Finding the biaxial strain in the (100) plane that gives SnO2 (rutile) the wanted c-axis lattice thermal conductivity at 300 K

The question is simple to state: what biaxial strain in the (100) plane gives SnO2 (rutile) a c-axis lattice thermal conductivity at 300 K of 41.79 W/(m K), to within 0.50 W/(m K)? Calculations with PET-OMat-S+D3(BJ) in UPET provide the answer. For this question, I am limited to -0.75, 0, +0.75 and +1.5 %.

A run at −0.75 % comes first, and it yields 51.86 W/(m K). My first run used a setting at the end of the range, and its value came out too high. Only settings on one side remain, so I try +0.75 % next, which gives 44.27 W/(m K). A linear estimate based on the last two runs gives about +1.24 %. Since +1.5 % is the nearest setting available, I run it and find 41.95 W/(m K). That is close enough to the target of 41.79 W/(m K), and I stop after three runs.